We seek the strain along [001] under uniaxial stress at which Mg2ZnCd3S6 (P2/m) has a volume per atom of 19.78 Å³, to within 0.02 Å³. The answer comes from PET-OMat-S calculations run in UPET 0.3.1. No settings other than -3, -2, -1 and 0 % can be run.

The search begins at -3 %, which yields 19.57 Å³.

The value so far is too low. It is known that stretching a crystal usually gives it more volume. The next run therefore uses -2 %, which gives 19.69 Å³.

The last two runs define a straight line that meets the target at roughly -1.3 %. The setting -1 % lies closest to this. It gives 19.79 Å³.

This meets the target of 19.78 Å³ within the tolerance. Three runs were needed in total.